We want to find the biaxial strain in the (001) plane at which Cu3Sn (Pmmn) has a density of 9.613 g/cm³, give or take 0.008 g/cm³. To get there, we run LDA in VASP. The runs are limited to -1.5, -0.75, 0, +0.75 and +1.5 %, with nothing in between.

Our first run is at +0.75 %, and it comes out at 9.530 g/cm³. We know that stretching a crystal usually lowers its density. With the current value too low, the sensible next step is -0.75 %, and that gives 9.613 g/cm³. That lands inside the tolerance around the target of 9.613 g/cm³, so we stop.